Target: an elastic constant C12 of 66.95 GPa for AlAs (zinc blende), within 1.00 GPa. Variable: pressure. Method: PBEsol in VASP 6.6.1. Runs can be made only at 0, 1.5, 3, 4.5 and 6 GPa. Settings in between cannot be run.

First run: 0 GPa, giving 54.58 GPa.

The first run used a setting at one end of the range. Its result was too low. Only settings on one side remain. The next run uses 3 GPa and gives 67.56 GPa.

The tolerance is met. The search stops here.

Interpolation between the runs puts exactly 66.95 GPa at about 2.86 GPa.